# Target minimum direct gap of Al3As2P (P3m1): determination of the required shear strain between [11-20] and [0001]

Sought is the shear strain between [11-20] and [0001] at which Al3As2P (P3m1) has a minimum direct gap of 1.951 eV, within 0.005 eV. Calculations with PBE in VASP 6.6.1 are used. The settings available for runs are limited to 0, +1.5, +3 and +4.5 %.

A first run is made at +4.5 %, giving 1.904 eV. The opening run at the outermost setting gave too low a value. The search was accordingly continued on the only side left, with +1.5 %, for which 1.991 eV was obtained. From a straight line through the last two results, the target is expected at about +2.9 %. The run at +3 %, the nearest possible, gives 1.954 eV. This result lies within the tolerance of the target value, so no further runs were made.